# Picking from crystals that contain indium by band gap

Which of these 10 crystals that contain indium reaches a band gap of 1.20 eV within 0.05 eV? Running them in turn with LDA in VASP. Mean atomic mass for all candidates, known beforehand:

```
candidate           mean atomic mass (u)
In4As3P (I-42m)                    89.38
In2CuAsSe2 (I-4m2)                 87.67
LaScAlInO6 (R3)                    42.17
In3Sb (Cu3Au type)                116.55
In2PTe (Ama2)                      97.05
Ga4InN5 (R3m)                      46.37
AlInP2 (P3m1)                      50.94
MgIn3 (Cu3Au type)                 92.19
In2CdS4 (spinel)                   67.18
In4SeS5 (C2)                       69.86
```

Among crystals that contain indium, earlier results link a higher mean atomic mass to a smaller band gap in most cases. The choice follows this.

First calculation, In3Sb: 0.00 eV.

Under target, so lower mean atomic mass next. Candidate In2CuAsSe2, mean atomic mass 87.67 u. Result: 0.00 eV.

Too low a result points to a lower mean atomic mass, and AlInP2, at 50.94 u, is calculated next, yielding 1.34 eV.

Too high. Next comes In2CdS4, whose mean atomic mass is higher at 67.18 u. Its result is 1.19 eV.

The crystal we looked for is found. The search ends.